At which pressure does the volume per atom of HfSiO4 (I4_1md) come to 9.99 Å³, within 0.03 Å³? We run PET-OMAD-S+D3(BJ) calculations in UPET to find out. We restrict the search to 0, 5, 10, 15 and 20 GPa, since the setup allows runs at these settings only.

The first result is 9.29 Å³, at 20 GPa. The current value is too low, and pressure lowers the volume per atom. The next run therefore uses 10 GPa and returns 9.60 Å³. A linear estimate from the last two runs puts the target near -2.6 GPa. We run the nearest available setting, 0 GPa, and get 9.98 Å³. This is within the tolerance, so the search ends.